At which biaxial strain in the (001) plane does the strain normal to the plane of Si4GeSnO12 (C2) come to 0.4 %, within 0.1 %? I answered this with calculations using rigid-ion Morse in LAMMPS 22 Jul 2025. Only -2, -1, +1 and +2 % can be used as settings.

At +2 %, the first calculation yields -0.2 %. The value so far is too low. Since a crystal that is stretched in a plane usually gets thinner across it, I moved to -1 %, which gave 0.1 %. The last step went in the right direction but not far enough, so I continued to -2 %. It gives 0.4 %. That is close enough to the target of 0.4 %, and no further runs were needed.